**Searching over pressure for a target volume per atom in BaZrAl2O6 (R32)**

At which pressure does the volume per atom of BaZrAl2O6 (R32) come to 10.881 Å³, within 0.040 Å³? I answered this with PBE calculations in VASP. Runs can be done at 0, 4, 8 and 12 GPa and at no other setting.

My first run was at 0 GPa. It gave 11.123 Å³. At this point the result was too high. It is known that pressure lowers the volume per atom, and that told me which side to search on. The next setting was 4 GPa, with a result of 10.856 Å³. Since this lies within the tolerance, no further runs were needed. The search took two runs in total. Exactly 10.881 Å³ would be reached at about 3.63 GPa, by interpolation between the runs.